The aim was to find the biaxial strain in the (001) plane at which the maximum zone-centre phonon frequency without LO shift of SiC7 (P-43m) came to 1210.70 cm⁻¹, within 2.00 cm⁻¹. The runs used GFN1-xTB in tblite 0.8.0. Only a fixed set of settings was available for the simulations: 0, +0.8, +1.6 and +2.4 %.

The first run, at 0 %, gave 1225.17 cm⁻¹. Since the first run, at one end of the settings, had landed too high, the remaining candidates all lay on one side of it. The calculation at +1.6 % followed and returned 1198.85 cm⁻¹. The last two runs, joined by a straight line, pointed to roughly +0.88 %. At +0.8 %, the closest setting on offer, the result was 1212.05 cm⁻¹. This matched 1210.70 cm⁻¹ closely enough, and the search was complete.